# Which value of the share of Rb replaced by K gives RbNaTe (half-Heusler) the wanted mean nearest-neighbour distance

We sought the share of Rb replaced by K at which the mean nearest-neighbour distance of RbNaTe (half-Heusler) reaches 3.44 Å, within 0.01 Å. The mean nearest-neighbour distance was calculated with PBEsol in VASP 6.6.1. Only 0, 25, 75 and 100 % are available as settings for the runs.

We started at 25 %. This gives 3.39 Å. The value falls short of the target. A second run at 100 % gives 3.34 Å. The value moved away from the target. The next run, at 0 % on the other side, gives 3.44 Å. The search stops here, since the result matches 3.44 Å within the tolerance.